We now use VASP 6.6.1 and PBE to find out at what biaxial strain in the (001) plane the volume per atom of HfV2H4 (I4_1/a) comes to 8.133 Å³, allowing a tolerance of 0.005 Å³. We are limited to a fixed set of settings here, namely -1.5, -1, -0.5 and 0 %, so no other values can be chosen.

The first run, at −1.5 %, gives 8.105 Å³. With the value currently too low, we can use the fact that stretching a crystal usually gives it more volume. This points us to −1 %, which gives 8.136 Å³. This is near enough to 8.133 Å³, so we stop after two runs.